This section reports on a search among 9 crystals of space group C2/m that contain oxygen for one with a minimum direct gap of 5.051 eV, with a tolerance of 0.090 eV. Each candidate is calculated in turn with HSE06 in VASP 6.6.1. The geometries were not relaxed in the present calculations. They had been relaxed earlier with PBEsol.

Each candidate's mean atomic mass, known beforehand, is given in the following table.

```
candidate  mean atomic mass (u)
Ge3SnO8                   38.72
MgV2O6                    24.69
Sc2Ti2O7                  27.06
Y2Si2O7                   31.45
Li5SbO5                   21.50
Ba2LaVO6                  56.05
MgGeO3                    28.99
La2YCu3O6                 54.45
Zn2SbAsO7                 39.95
```

Earlier results for crystals of space group C2/m that contain oxygen show that those with a higher mean atomic mass mostly have a smaller minimum direct gap, and this guides the choice of candidates.

The first candidate is MgGeO3, whose minimum direct gap comes out as 4.548 eV.

As the value is too low, the search moved to a lower mean atomic mass, taking MgV2O6 (24.69 u). The outcome was 4.340 eV.

The result for MgV2O6 moved away from the target, contrary to the rule of thumb, which indicates that mean atomic mass is not the only factor. The search continues. Since the value falls short of the target, the next candidate was chosen with a lower mean atomic mass. This is Li5SbO5, at 21.50 u, and the result was 5.105 eV.

This crystal meets the requirement, and the search is accordingly closed.